# Biaxial strain in the plane normal to [001] required for a target shortest interatomic distance in WGe2 (Fm-3m)

At which biaxial strain in the plane normal to [001] does the shortest interatomic distance of WGe2 (Fm-3m) come to 2.630 Å, to within 0.001 Å? Calculations with r2SCAN in the unnamed code are used to find out. Settings other than -4.06, -0.58, 0 and +0.8 % cannot be run.

The search starts at 0 %, with a result of 2.633 Å. This is above the target. Since one run does not show which direction to take, a second run is made at −0.58 %. It gives 2.637 Å.

A straight line through the last two points meets the target at about +0.44 %, so the next run is at +0.8 %, the nearest available setting. It gives 2.630 Å. The deviation from the target is within the tolerance, which ends the search.